# Search among crystals of space group P4mm for a crystal with a prescribed density of states at the Fermi level

We sought which of 9 crystals of space group P4mm has a density of states at the Fermi level of 0.099 states/eV per atom, within 0.010 states/eV per atom, calculating the density of states at the Fermi level one candidate at a time with PBEsol in GPAW 26.7.0. Table entries below give the mean nearest-neighbour distance of each candidate as known from earlier calculations.

| candidate | mean nearest-neighbour distance (Å) |
|---|---|
| VWSi3Ge | 2.5485 |
| TaWSi3Ge | 2.6426 |
| PdPtGe2 | 2.5274 |
| CoBiO3 | 1.9582 |
| TiCoCu2 | 2.4525 |
| CoAsO3 | 1.8859 |
| WMoSi3Ge | 2.5964 |
| CoSbO3 | 1.9331 |
| RuWSi3Ge | 2.5192 |

Among crystals of space group P4mm, a larger mean nearest-neighbour distance has mostly gone with a lower density of states at the Fermi level in earlier results, and the choice of candidates is guided by this. The search starts with CoBiO3, which yields a density of states at the Fermi level of 0.410 states/eV per atom. Being too high, this led us to a candidate with a larger mean nearest-neighbour distance, namely WMoSi3Ge (2.5964 Å), for which the calculation gives 0.104 states/eV per atom. The target of 0.099 states/eV per atom is met by WMoSi3Ge, with 0.104 states/eV per atom, after two runs.